**Searching crystals of space group P4/mmm that contain copper for a target density**

Target: a density of 8.273 g/cm³ ± 0.400 g/cm³, sought among 11 crystals of space group P4/mmm that contain copper. Each candidate is a separate PBE calculation in VASP. The table below gives the known mean atomic mass for every candidate.

| candidate | mean atomic mass (u) |
|---|---|
| MnZn2Cu | 62.3 |
| CaCuSe2 | 65.4 |
| La2AlCu | 92.1 |
| CuPt | 129.3 |
| CaCuO2 | 33.9 |
| Al4CuAg | 46.6 |
| CaCuS2 | 41.9 |
| CuIr | 127.9 |
| MnCd2Cu | 85.8 |
| AlNi6Cu | 55.3 |
| Zr2CuOs | 109.1 |

Among crystals of space group P4/mmm that contain copper, a higher mean atomic mass has mostly gone with a higher density in earlier results. The search used this as a guide. Zr2CuOs is calculated first and gives 10.263 g/cm³. As the result exceeds the target, the next candidate has a lower mean atomic mass. MnCd2Cu (85.8 u) yields 8.269 g/cm³. This crystal is therefore the one sought, and the search ends here.